The search concerned 11 crystals of space group Pmmm. A density of 9.478 g/cm³, with a tolerance of 0.300 g/cm³, was to be found, and the candidates were calculated one at a time at the MACE-MPA-0 level with MACE.

The mean atomic mass, already known for each candidate, is listed in the following table.

| candidate | mean atomic mass (u) |
|---|---|
| SiGe2SnO8 | 35.00 |
| FeCo2Pt3 | 126.49 |
| MgTa2Au | 145.79 |
| CoNi2Pt | 92.85 |
| MnPdPtRu | 114.38 |
| Hf3TiN4 | 79.92 |
| Co3Pt3Mo2 | 119.24 |
| Si2GeSnO8 | 31.29 |
| Co3Pd | 70.80 |
| AlFePtRh | 95.20 |
| Ni2CuIr | 93.29 |

In earlier results for crystals of space group Pmmm, candidates with a higher mean atomic mass mostly showed a higher density as well. The search is directed accordingly.

The search was started with MgTa2Au. Its density was found to be 13.588 g/cm³. The value exceeds the target. Accordingly, AlFePtRh, whose mean atomic mass is lower at 95.20 u, was calculated next and yielded 11.256 g/cm³. Since the last result was too high, a candidate with a lower mean atomic mass was taken. For Hf3TiN4 (79.92 u), 11.823 g/cm³ was obtained. Contrary to the rule of thumb, the result for Hf3TiN4 departed from the target. The mean atomic mass alone is thus insufficient as a guide, and the search was continued. A result above the target was obtained, so Co3Pd was selected, having a lower mean atomic mass of 70.80 u. The calculation gave 9.608 g/cm³. This crystal is therefore the one that was sought, and the search is ended.